Finding the pressure that gives ZnS (P6_3mc) a chosen mean nearest-neighbour distance

Target: a mean nearest-neighbour distance of 2.2926 Å ± 0.0020 Å for ZnS (P6_3mc). Setting varied: pressure. Method: r2SCANh, run in VASP. Runs are possible only at the following settings: 0, 1.5, 3 and 4.5 GPa.

A first run at 0 GPa yields 2.3301 Å. 1.5 GPa is chosen next, because the value is too high and pressure usually brings the atoms closer together. It gives 2.3180 Å. Drawing a straight line through the last two results puts the target near 4.6 GPa. The run at 4.5 GPa, the nearest setting, gives 2.2926 Å. This matches the target of 2.2926 Å within the tolerance, so the search ends after three runs.